### Selecting from silicon-doped crystals by substitution energy

We look among 13 silicon-doped crystals for one with a substitution energy of -1.757 eV, within 0.100 eV. The substitution energy is calculated for one candidate at a time, with PET-MAD-S 1.6 in UPET.

For each candidate, the change in volume per atom is known from earlier calculations. The values are as follows.

| candidate | crystal structure | defect | change in volume (%) |
|---|---|---|---|
| InAlSb2 | P3m1 | Si-doped, −1.2% biaxial strain in the (0001) plane, cell of 36 atoms | -0.20 |
| Cu3SbS4 | I-42m | Si-doped, cell of 32 atoms | -2.71 |
| ThGa2 | P6/mmm | Si-doped, −0.75% biaxial strain in the (0001) plane, cell of 24 atoms | -0.36 |
| ZnCu2GeTe4 | I-42m | Si-doped, cell of 32 atoms | -0.58 |
| Cu3AsSe4 | I-42m | Si-doped, cell of 32 atoms | -1.16 |
| Th4AsP3 | Im-3m | Si-doped, cell of 32 atoms | 0.06 |
| Li4Ga2PdPt | R3m | Si-doped, cell of 32 atoms | -0.97 |
| In2Au | antifluorite | Si-doped, cell of 24 atoms | -1.59 |
| Al3Co | Cu3Au type | Si-doped, cell of 32 atoms | -0.61 |
| BeGeAs2 | R3m | Si-doped, cell of 28 atoms | -0.71 |
| In3AgP2Se2 | P-4m2 | Si-doped, cell of 32 atoms | 0.43 |
| NaGe3P3 | Pmc2_1 | Si-doped, cell of 28 atoms | -1.32 |
| Al4Ga2As5P | Cm | Si-doped, cell of 36 atoms | 0.14 |

This trend holds for silicon-doped crystals in earlier results: a larger change in volume per atom mostly means a higher substitution energy. It guides the next choice.

We start with Si-doped ThGa2. It gives 0.062 eV. Too high, so a crystal with a smaller change in volume per atom is tried: Si-doped NaGe3P3, at -1.32 %, which gives 1.328 eV. Si-doped NaGe3P3 breaks the rule of thumb. Its result lies further from the target. Other factors besides change in volume per atom matter. The search continues. Since the value is too high, we try Si-doped Cu3SbS4. Its change in volume per atom of -2.71 % is smaller. The result is -1.821 eV. This is the crystal sought. In total, three runs were made.